**Finding the biaxial strain in the (0001) plane that gives Si3N4 (P6_3/m) a chosen mean nearest-neighbour distance**

In this search, the setting that changes is the biaxial strain in the (0001) plane, and the goal is a mean nearest-neighbour distance of 1.712 Å for Si3N4 (P6_3/m), within 0.001 Å. All runs use r2SCAN in the unnamed code. It helps to keep in mind that the calculations cover just -2.4, -1.6, -0.8 and 0 %, and nothing beyond these settings.

A first calculation at 0 % yields 1.732 Å. With the current result too high, physics offers a clear hint: stretching a crystal usually moves its atoms apart. Following that hint, the search moves to −1.6 %, which gives 1.712 Å. This is close enough to the target of 1.712 Å, so the search stops after two runs.